Out of 15 crystals of four elements, which one has a density of 6.755 g/cm³, within 0.100 g/cm³? We calculate density one candidate at a time with optB88-vdW in CP2K 2026.2. For guidance, this is the known mean atomic mass of each candidate:

| candidate | mean atomic mass (u) |
|---|---|
| ReMoP2I2 (Pmc2_1) | 99.7 |
| Bi4BrCl3O4 (Amm2) | 90.5 |
| AlInSb2N4 (P3m1) | 55.2 |
| GaIn5As5P (P3m1) | 87.5 |
| AlCuPt2F12 (P-1) | 44.3 |
| NaLiBrCl (R3m) | 36.3 |
| ZrHfBr4Cl4 (P2) | 73.1 |
| GaBAsN (P-6m2) | 42.4 |
| AlGaSbP (Pmm2) | 62.4 |
| TaNbTe2S2 (P3m1) | 98.9 |
| Li2TaNbS6 (R3) | 48.0 |
| HfMoTeSe3 (P3m1) | 106.5 |
| ZrNb2IrSi4 (Pm) | 72.7 |
| TiPtSiGe (Pm) | 85.9 |
| AlTlSeS (R3m) | 85.6 |

Earlier results for crystals of four elements show that those with a higher mean atomic mass mostly have a higher density. We can use that to guide the choice. The first candidate is ReMoP2I2, which gives 6.967 g/cm³. Too high. Next is TaNbTe2S2, whose mean atomic mass is lower at 98.9 u, and it gives 6.809 g/cm³. So the search stops here: this crystal is the one, found after two runs.